We searched for the pressure that brings the minimum direct gap of Cu2O (Pn-3m) to 0.695 eV within 0.007 eV, using PBEsol+D3(BJ) in GPAW 26.7.0. The possible settings are 0, 3, 6 and 9 GPa, and no others.

Starting at 0 GPa, we obtain 0.592 eV.

With the first run at an extreme setting and its value too low, the search can only continue to one side. 6 GPa gives 0.693 eV.

The result is within tolerance, which ends the search after two runs.